### Finding the biaxial strain in the (0001) plane that gives PbSb2O6 (P-31m) the wanted band gap

Using PBEsol in VASP, we look for the biaxial strain in the (0001) plane at which the band gap of PbSb2O6 (P-31m) equals 1.76 eV to within 0.02 eV. Keep in mind that calculations are available only at -1, 0, +1 and +2 %, so the answer has to be one of these settings.

A first run at 0 % gives 1.90 eV. Since the result lies above the target and a single run shows no trend, we add a run at -1 %. It gives 2.03 eV. A straight line through the last two runs reaches the target at about +1.1 %. The nearest available setting is +1 %, which gives 1.76 eV. The target is met within the tolerance, and the search is complete.